At which pressure does the mean nearest-neighbour distance of CaO (rock salt) come to 2.378 Å, within 0.003 Å? Calculations with PBE+D3(BJ), run in SIESTA, are used to find out. Runs can be carried out at 0, 3, 6 and 9 GPa, and nowhere in between.

At 0 GPa, the first calculation gives 2.398 Å. At this stage the result is too high. It is known that pressure usually brings the atoms closer together, so the search moved to 6 GPa, which gave 2.360 Å. The last two runs, joined by a straight line, reach the target at approximately 3.2 GPa. The next run is therefore at 3 GPa, which gives 2.378 Å. The result is within the tolerance, and no further runs are needed.